At what biaxial strain in the (0001) plane is the strain normal to the plane of BaTiTe3 (P6_3/mmc) equal to -0.854 %, within 0.100 %? r2SCAN calculations in VASP give the answer. The available settings are -2, -1, +1 and +2 %, and no others can be run.

Starting at -2 % gives 1.306 %. The value so far is too high. Since a crystal that is stretched in a plane usually gets thinner across it, the next setting is +1 %. It gives -0.572 %. The last step moved toward the target but fell short. A run further on, at +2 %, gives -1.077 %. Neither neighbour is within the tolerance: +1 % and +2 % bracket -0.854 % but both miss. Closest: +2 %, at -1.077 %. A straight line between the two gives roughly +1.6 %.